This part searches for a value of the share of Ga replaced by Al that brings the formation energy of Ga4Sb3P (P-43m) to -0.168 eV/atom. Results within 0.003 eV/atom count as a match. The method is PET-OMat-S, and the program is UPET. Results can be computed for 0, 25, 50, 75 and 100 %, but not for any other setting.

The first calculation is at 25 %. The result is -0.180 eV/atom.

The first result is too low. It is not yet clear which way to go. To find out, a run at 75 % follows. It gives -0.209 eV/atom.

I drew a straight line through the last two results. It meets the target at about 4 %. The nearest setting is 0 %, which gives -0.167 eV/atom.

The search ends here. The setting 0 % gives -0.167 eV/atom, which meets the target.